# Finding a crystal among films that contain tantalum that has the wanted density of states near the Fermi level

The aim is to find, among 12 films that contain tantalum, one with a density of states near the Fermi level of 0.44 states/eV per atom, within 0.04 states/eV per atom. We calculate the density of states near the Fermi level for one candidate at a time with PBE in GPAW 26.7.0. Earlier calculations give the mean nearest-neighbour distance of each candidate, listed below.

\begin{tabular}{lrrr}
\hline
candidate & crystal structure & film & mean nearest-neighbour distance (Å) \\
\hline
Ta3Nb(010) & Cmmm & 4.7 Å & 2.708 \\
TiTaGe2(010) & Amm2 & 7.6 Å & 2.650 \\
TaNbAsP(010) & Imm2 & 5.2 Å & 2.507 \\
TaNb2C3(001) & I4/mmm & 20.2 Å & 2.196 \\
ZrTaB2(10-10) & R-3m & 3.9 Å & 2.181 \\
TaV(100) & Cmmm & 6.4 Å & 2.619 \\
TaWMo(11-20) & P3m1 & 9.1 Å & 2.687 \\
TaWMoSi6(001) & – & 10 Å, Ta at the surface & 2.598 \\
HfTaC2(001) & – & 9 Å, Ta at the surface & 2.191 \\
Ta4C5(001) & I4/m & 8.8 Å & 2.127 \\
TaVN(100) & P4/nmm & 7.7 Å & 2.069 \\
HfTa2C3(001) & – & 10 Å, Ta at the surface & 2.216 \\
\hline
\end{tabular}

For films that contain tantalum, earlier results point to a rule: a larger mean nearest-neighbour distance usually means a higher density of states near the Fermi level. That guides the choice of candidates.

The first candidate is ZrTaB2(10-10), with a density of states near the Fermi level of 0.49 states/eV per atom. The result is above the target, so the next candidate should have a smaller mean nearest-neighbour distance. Ta4C5(001), with 2.127 Å, comes out at 0.41 states/eV per atom. That fits, so the search stops with this crystal.